Zn3CdO4 (Pm): tuning the formation energy through the share of Zn replaced by Mg

The task is to find the share of Zn replaced by Mg that brings the formation energy of Zn3CdO4 (Pm) to −2.263 eV/atom, within 0.050 eV/atom. Each run is a calculation with PBEsol in VASP. The choice of setting is limited. A run can be made at 0, 33.3, 66.7 and 100 % only.

At 0 %, the starting point, the value is −1.349 eV/atom. The value from the first run is too high. That run used the outermost setting, so nothing lies further in that direction. We therefore turn to 33.3 %, and obtain −1.657 eV/atom.

A linear estimate from the last two results points to about 99 %. We take the closest setting, 100 %, and obtain −2.268 eV/atom. This lies within the tolerance of the target, so the search ends.

The table below lists all runs described above, in the order in which they were made.

```
share replaced (%)  formation energy (eV/atom)
0                                       −1.349
33.3                                    −1.657
100                                     −2.268
```